Which pressure gives CoSi2 (fluorite) the wanted mean nearest-neighbour distance

The target is a mean nearest-neighbour distance of 2.2983 Å for CoSi2 (fluorite), within 0.0010 Å, and the setting to find is the pressure. The runs used PBEsol in GPAW. We can only run the calculations at 0, 2, 4 and 6 GPa.

At 0 GPa, the first run gives 2.3067 Å. The value so far is too high. Since pressure usually brings the atoms closer together, the next run was 4 GPa, which gave 2.2916 Å. A straight line through the last two runs reaches the target at about 2.2 GPa. The nearest available setting is 2 GPa, which gives 2.2990 Å. This lies within the tolerance of the target, which ends the search.